# On the strain along [100] under uniaxial stress required for a given transverse strain in W3Mo (P2/m)

At which strain along [100] under uniaxial stress does the transverse strain of W3Mo (P2/m) reach 0.453 %, within 0.050 %? This was determined by LDA calculations in SIESTA. The available settings are limited to -1.5, -0.75, +0.75 and +1.5 %.

The search begins at -0.75 %, where the result is 0.235 %.

The result up to this point is too low. Given that a crystal that is stretched in one direction usually shrinks across it, the setting -1.5 % is taken next, and it gives 0.478 %.

As this lies within the tolerance around the target value, 0.453 %, the search stops here after two runs.